Which of 11 crystals that contain silicon has a minimum direct gap of 2.24 eV, within 0.10 eV? To answer this, I calculated the minimum direct gap of one candidate after another with PBEsol in FLEUR. Before these calculations, I relaxed all structures with r2SCAN.

Each candidate's mean atomic mass is known in advance, as shown in the table below.

| candidate | mean atomic mass (u) |
|---|---|
| Ba2SiGeN4 (I-4) | 53.93 |
| BaSiO3 (cubic perovskite) | 42.68 |
| NbRhSi (half-Heusler) | 74.63 |
| Sr2SiO4 (I4/mmm) | 38.19 |
| GaCuSiSe4 (I-4) | 68.18 |
| Cd2SiGeO6 (R3) | 42.15 |
| K2SiF6 (Fm-3m) | 24.47 |
| Mg3ZnSi2O8 (R-3m) | 23.03 |
| Ca2SiGeN4 (I-4) | 29.61 |
| Si3Ge (Cmcm) | 39.22 |
| HfSiC2 (R3m) | 57.65 |

In earlier results for crystals that contain silicon, the ones whose mean atomic mass is higher mostly have a minimum direct gap that is smaller. This trend, which I apply only within crystals that contain silicon, guided the choice.

The first candidate is Ca2SiGeN4, whose minimum direct gap comes out as 3.67 eV. Since the result exceeds the target, the next candidate has a higher mean atomic mass. I took Cd2SiGeO6 (42.15 u) and obtained 2.17 eV. That is within the tolerance of the target, and I stopped the search at this crystal.